To identify, among 13 crystals of four elements, a crystal with a longitudinal speed of sound of 3.4 km/s to within 0.2 km/s, PET-OMat-S calculations in UPET 0.3.1 are carried out for one candidate after another.

The mean atomic mass is already known for every candidate and is listed in the following table.

```
candidate    structure  mean atomic mass (u)
InAu2PdSb         P3m1                 147.4
HgSnTeS         P4/mmm                 119.7
Cu2B2Te3S           C2                  70.4
Ni3PdRu4Si4         Pm                  66.6
Ti2FeNiO6           R3                  30.6
Be2SiGeAs4         I-4                  52.3
Si2Ge2SnC         Imm2                  55.4
NbVBi2O8         I-4m2                  57.5
Co2NiSiGe         P3m1                  55.5
NbV2SnO8          Immm                  36.8
GeSnPb6C4           C2                 123.5
AlRhRuMo          P4mm                  81.7
TiTa4NbC4         C2/m                  91.3
```

Earlier results for crystals of four elements show that those with a higher mean atomic mass mostly have a lower longitudinal speed of sound, and this guides the choice of candidate.

First in line is TiTa4NbC4, with a calculated longitudinal speed of sound of 6.0 km/s.

This is too high, so a crystal with a higher mean atomic mass is taken next: InAu2PdSb, whose mean atomic mass is 147.4 u. It gives 2.9 km/s.

This is too low, so a crystal with a lower mean atomic mass is taken next: GeSnPb6C4, whose mean atomic mass is 123.5 u. It gives 3.3 km/s.

This is the crystal that was looked for, and no further candidates need be examined.